Selecting from germanium vacancies in crystals that contain germanium on the basis of defect formation energy

Which of 12 germanium vacancies in crystals that contain germanium has a defect formation energy of 3.2 eV, within 0.4 eV? The defect formation energy is calculated with PBE in VASP for one candidate at a time.

Values of the outward shift of the neighbours for all candidates are available from earlier calculations and appear below.

```
candidate  crystal structure                                                defect  mean outward shift of neighbours (Å)
GeSnO4                  Cmmm                          Ge vacancy, cell of 23 atoms                                  0.16
GeSn                    P3m1  Ge vacancy (next to 3 Ge and 1 Sn), cell of 31 atoms                                 -0.53
Si5Ge6Sn                  Pm            Ge vacancy (site 1 of 6), cell of 23 atoms                                 -0.17
HfGe2SnO8               C222                          Ge vacancy, cell of 35 atoms                                  0.23
Si3Ge4Sn                 R3m            Ge vacancy (site 4 of 4), cell of 31 atoms                                 -0.34
SiGe5                   Imm2  Ge vacancy (next to 2 Ge and 2 Si), cell of 29 atoms                                 -0.27
LaAlGe                I4_1md                          Ge vacancy, cell of 29 atoms                                 -0.25
GeSiC2                   R3m                          Ge vacancy, cell of 27 atoms                                  0.19
Si6Ge7Sn                 R3m            Ge vacancy (site 7 of 7), cell of 41 atoms                                 -0.62
Si2GeO6                   C2                          Ge vacancy, cell of 35 atoms                                 -0.02
Si4Ge3Sn                P3m1           Ge vacancy (next to 4 Ge), cell of 31 atoms                                 -0.15
ZrHfGe2O8                I-4            Ge vacancy (site 1 of 2), cell of 23 atoms                                  0.18
```

Earlier results for germanium vacancies in crystals that contain germanium show that those with a larger outward shift of the neighbours mostly have a higher defect formation energy, which guides the choice among these candidates.

Calculated first, the Ge vacancy in LaAlGe gives 2.1 eV. With the result below the target, the Ge vacancy in Si5Ge6Sn is chosen for its larger outward shift of the neighbours of -0.17 Å. It gives 2.9 eV. Since this is within the tolerance of the target value, this crystal is the one that was looked for, found after two runs.